The aim was to find the pressure at which FeCo (CsCl type) attained a volume per atom of 11.309 Å³ within 0.010 Å³. Calculations were performed with PBE in CP2K 2026.2. Only the settings 0, 1.5, 3 and 4.5 GPa were available for the calculations.

A first calculation was performed at 1.5 GPa and yielded 11.472 Å³. The next step followed from the fact that pressure lowers the volume per atom. Given that the value so far was too high, 4.5 GPa was evaluated and produced 11.311 Å³. This value fell within the tolerance, so the search was concluded after two runs.